The effective hole mass as a search criterion across crystals of three elements

We look among 9 crystals of three elements for one with an effective hole mass of 1.81 mₑ, within 0.06 mₑ. The effective hole mass is calculated for one candidate at a time, with r2SCAN in VASP 6.6.1.

The table lists the band gap of each candidate, taken from earlier calculations.

| candidate | structure | band gap (eV) |
|---|---|---|
| CaSO4 | I4_1/a | 6.863 |
| Al6As5P | Pm | 1.695 |
| SrCa2Sb2 | P-3m1 | 1.543 |
| CsPt2Te3 | R-3m | 0.836 |
| HfGeO4 | P2_1/c | 3.311 |
| Li4SO | P-43m | 3.263 |
| Ca2MgS3 | Immm | 3.066 |
| Sc2GeS4 | I-4m2 | 0.547 |
| MgZnSe2 | I-42d | 2.592 |

For crystals of three elements, band gap and effective hole mass mostly rise together in earlier results. A larger band gap therefore suggests a larger effective hole mass.

1. The search begins with SrCa2Sb2, which gives 0.50 mₑ.
2. Since the value is too low, we try HfGeO4. Its band gap of 3.311 eV is larger. The result is 1.82 mₑ.

This crystal is the one sought, and the search stops.